Target density for ZrO2 (P4_2/nmc): a scan over share of Zr replaced by Sn

We seek the share of Zr replaced by Sn for which the density of ZrO2 (P4_2/nmc) equals 6.488 g/cm³ within 0.030 g/cm³. The calculations are done with rigid-ion Morse using LAMMPS 22 Jul 2025. The set of possible settings was limited to 25, 50, 75 and 100 %.

The first run, at 50 %, gives 6.724 g/cm³. The value is too high. A single run cannot show the trend, so we also run at 100 %. That gives 7.091 g/cm³. By a linear estimate, the target lies at roughly 18 %. The run is made at 25 %, the nearest available setting. It returns 6.507 g/cm³. This value meets the target of 6.488 g/cm³ within the tolerance. The search is complete.